To find which of 12 crystals that contain iodine comes within 0.03 mₑ of an effective hole mass of 0.41 mₑ, I ran r2SCAN+rVV10 in VASP 6.6.1 for one candidate at a time. Below is the band gap of each candidate, taken from earlier calculations.

| candidate | band gap (eV) |
|---|---|
| PTeI (P3m1) | 0.91 |
| CdHgI4 (P-4m2) | 1.86 |
| AsTeI (P3m1) | 1.16 |
| ScAgI4 (P2/m) | 1.12 |
| BiSI (Pnma) | 2.08 |
| ScPbPI2 (P-6m2) | 1.03 |
| HgI (I4/mmm) | 1.67 |
| ZrTiI2N2 (Pmm2) | 0.77 |
| ZrIN (R-3m) | 0.97 |
| BiIO (Pnma) | 2.33 |
| LiAlI4 (P-4m2) | 0.40 |
| SnI2 (Pnma) | 2.11 |

For crystals that contain iodine, earlier results show a larger effective hole mass mostly in those with a larger band gap. The search follows this. First candidate: HgI, giving 0.55 mₑ. The value is too high, so a smaller band gap is needed. AsTeI, at 1.16 eV, gives 0.51 mₑ. The result is above the target, so I took PTeI, with a smaller band gap of 0.91 eV. It gives 0.42 mₑ. That meets the target of 0.41 mₑ, and the search stops after three runs.